## Screening crystals that contain iridium for a given density

Among 14 crystals that contain iridium, a crystal is sought whose density is 9.6 g/cm³ ± 0.5 g/cm³. Candidates are calculated one by one with PBE in VASP. The mean atomic mass of each candidate is already known and is listed below.

```
candidate     structure  mean atomic mass (u)
IrRuSi4          P4/mmm                    68
NbIr3        Cu3Au type                   167
Al4CuIr          P4/mmm                    61
Al4CuPtIr2           Pm                    94
CuIr2S4          spinel                    82
Al3CuIr            P3m1                    67
IrRu            WC type                   147
FeNiIr2           P-6m2                   125
Nb2CuIr            Pmm2                   110
Li2ScTaIr4         R-3m                   126
NiIr3Si2Ge2        Fmm2                   105
CuIr              P-3m1                   128
Ni2Pt2IrSi4        P3m1                    90
IrMoO6           P4/mmm                    48
```

In earlier results for crystals that contain iridium, the density mostly rises with the mean atomic mass: a higher mean atomic mass goes with a higher density. The candidates are chosen accordingly. Starting with IrMoO6, the calculated density is 5.8 g/cm³. The value is below the target, which calls for a higher mean atomic mass. CuIr2S4, at 82 u, gives 7.8 g/cm³. A straight line through the last two results puts the target at a mean atomic mass of about 113 u. Of the crystals left, Nb2CuIr comes nearest, with 110 u, and gives 11.6 g/cm³. A linear estimate gives about 95 u for the mean atomic mass required. Among the candidates not yet calculated, Al4CuPtIr2 is closest at 94 u. Its result is 10.8 g/cm³. Too high. Next: Ni2Pt2IrSi4, with a lower mean atomic mass (90 u). Result: 9.9 g/cm³. This crystal is the one sought, and the search ends after five runs.